This section searches 14 crystals of space group Fm-3m for one with a maximum zone-centre phonon frequency without LO shift of 287 cm⁻¹, within 20 cm⁻¹, calculating one candidate at a time with r2SCAN in VASP 6.6.1. Already available for all candidates is the mean atomic mass, listed here.

```
candidate,mean atomic mass (u)
GaFe3,59.3
Cs2PdCl6,65.0
Ba2BiPO6,61.1
W3Mo,161.9
K3Sb,59.8
Ta3Nb,158.9
Ca6SiBiN2,50.6
Li3Ge,23.4
AlFe3,48.6
Fe3Pb,93.7
K2TeCl6,46.5
Rb2SiF6,34.8
Au3Sn,177.4
Li3Bi,57.4
```

For crystals of space group Fm-3m, earlier results point to a trend: a higher mean atomic mass mostly comes with a lower maximum zone-centre phonon frequency without LO shift. The choice of candidates follows it. Starting with K3Sb, the calculation gives 118 cm⁻¹. Since the result is too low, the next candidate has a lower mean atomic mass. Rb2SiF6, with 34.8 u, gives 733 cm⁻¹. From a linear estimate through the last two results, the target lies near a mean atomic mass of 52.9 u. The closest remaining candidate is Ca6SiBiN2, at 50.6 u, which gives 421 cm⁻¹. According to a straight line through the last two results, the target corresponds to a mean atomic mass near 57.4 u. Li3Bi, whose mean atomic mass of 57.4 u is closest among those left, yields 313 cm⁻¹. Since the result is too high, the next candidate has a higher mean atomic mass. GaFe3, with 59.3 u, gives 288 cm⁻¹. That is close enough to 287 cm⁻¹, so the search stops after five runs.